We look for a crystal with a Fermi velocity of 6.768 ×10⁵ m/s, give or take 0.100 ×10⁵ m/s, among 8 crystals of space group Cmmm that contain molybdenum. Each candidate is calculated in turn with r2SCAN in VASP 6.6.1. For each candidate, the mean nearest-neighbour distance from earlier calculations is listed here.

```
candidate,mean nearest-neighbour distance (Å)
TaMo,2.747
NbMo,2.768
TaMo3,2.723
VMo,2.612
CuRuMo2,2.675
TiMo3,2.710
HfMo,2.777
WMo3,2.733
```

In crystals of space group Cmmm that contain molybdenum, as earlier results show, the Fermi velocity is mostly higher when the mean nearest-neighbour distance is larger. This served as our guide in the search. The first candidate is VMo, and its Fermi velocity comes out as 5.199 ×10⁵ m/s. The last result falls short, so we go to CuRuMo2, where the mean nearest-neighbour distance is larger (2.675 Å). The calculation gives 4.789 ×10⁵ m/s. Here the result for CuRuMo2 went against the trend in mean nearest-neighbour distance, moving away from the target. We take this into account and continue. Since the value is too low, the next choice is TaMo, with a larger mean nearest-neighbour distance of 2.747 Å. Its result is 6.781 ×10⁵ m/s. That matches the target of 6.768 ×10⁵ m/s, and the search stops after three runs.